## Finding the pressure that gives MgAg (CsCl type) a chosen volume per atom

Which pressure gives MgAg (CsCl type) a volume per atom of 18.53 Å³, within 0.10 Å³? We answer this with PET-OMat-S calculations in UPET. The answer has to come from a fixed set of settings, because runs are possible only at 0, 4, 8, 12 and 16 GPa.

A first calculation at 12 GPa gives 16.13 Å³. The value so far is too low. Since pressure lowers the volume per atom, we move to 4 GPa, which gives 17.51 Å³. The last two runs, joined by a straight line, put the target at about -1.9 GPa. We take 0 GPa as the nearest setting and find 18.53 Å³. With this value inside the tolerance, the search is complete after three runs.